We search 10 films that contain magnesium for one with a minimum direct gap of 6.396 eV within 0.200 eV, calculating minimum direct gap with PBEsol in SIESTA 5.4.2 for one candidate at a time. The mean nearest-neighbour distance of the candidates, known from previous calculations, is listed below.

```
candidate,crystal structure,film,mean nearest-neighbour distance (Å)
MgTe2(110),Pa-3,5.0 Å,2.806
MgF2(100),rutile,6.9 Å,1.962
Mg2GeSe3(11-20),P-3m1,7.9 Å,2.603
KMgSb(10-10),P6_3mc,8.3 Å,2.965
MgCdTe2(11-20),R3m,9.3 Å,2.778
Mg5Te2S3(100),I-4m2,8.6 Å,2.529
KMgBi(100),–,"7 Å, K at the surface",3.126
MgCdSe2(11-20),P3m1,6.5 Å,2.573
MgZnF4(100),P-42_1m,9.5 Å,1.980
MgCd2O3(10-10),P-3m1,5.6 Å,2.068
```

Candidates are ordered using a trend found earlier for films that contain magnesium, in which a larger mean nearest-neighbour distance mostly goes with a smaller minimum direct gap.

The first calculation, for KMgBi(100), yields 0.411 eV. The last value lies below the target. Moving to a smaller mean nearest-neighbour distance, MgF2(100) (1.962 Å) is calculated, and 6.389 eV is obtained. This is the crystal that was sought, and the search ends.